Target volume per atom of MgZn2O3 (P3m1): scan over biaxial strain in the (0001) plane

The volume per atom of MgZn2O3 (P3m1) was to be brought to 12.65 Å³, within 0.03 Å³, by choice of the biaxial strain in the (0001) plane. The runs used PBE in VASP. Only the settings -1.5, 0, +1.5 and +3 % were available for the runs.

A first run at 0 % gave 12.32 Å³.

So far the value had been too low. It is known that stretching a crystal usually gives it more volume. On that basis +1.5 % was chosen next, and it gave 12.50 Å³.

A straight line through the last two runs reached the target at about +2.8 %. The nearest setting available, +3 %, gave 12.64 Å³.

This was within the tolerance, and the search ended after three runs.

All runs described above are listed below in the order in which they were made.

```
strain (%)  volume per atom (Å³)
0                          12.32
1.5                        12.50
3                          12.64
```